Sought: the biaxial strain in the (0001) plane that gives LuYAl2O6 (P-3m1) a minimum direct gap of 4.283 eV ± 0.010 eV. Method: revPBE. Program: GPAW. Lattice parameters and atomic positions come from an earlier relaxation with PBEsol. Calculations are available only at -3.6, -2.4, -1.2 and 0 %.

Starting at −1.2 %, the value obtained is 4.151 eV. Below target, direction unknown. A second run at −2.4 % gives 4.218 eV. By a linear estimate from the two latest runs, the target lies at about −3.6 %. The run is made at −3.6 %, the nearest possible setting, and gives 4.284 eV. At −3.6 %, with 4.284 eV, the target of 4.283 eV is met after three runs.

The table below gives every run in chronological order.

| strain (%) | minimum direct gap (eV) |
|---|---|
| −1.2 | 4.151 |
| −2.4 | 4.218 |
| −3.6 | 4.284 |